Finding the biaxial strain in the (10-10) plane that gives TaNb2Ru9 (P-3m1) a chosen volume per atom

Which biaxial strain in the (10-10) plane gives TaNb2Ru9 (P-3m1) a volume per atom of 14.68 Å³, within 0.02 Å³? To find out, we calculate the volume per atom with PET-OMat-S in UPET at several settings. The choice is restricted to -2.4, -1.6, -0.8 and 0 %, since these are the only settings at which a run can be made.

Our first calculation is made at -1.6 %. It gives 14.55 Å³.

So far the value is too low. Physics gives a clear hint here: stretching a crystal usually gives it more volume. Following that hint, we move to -0.8 % and obtain 14.68 Å³. The search is finished, since this value is close enough to 14.68 Å³. It took two runs.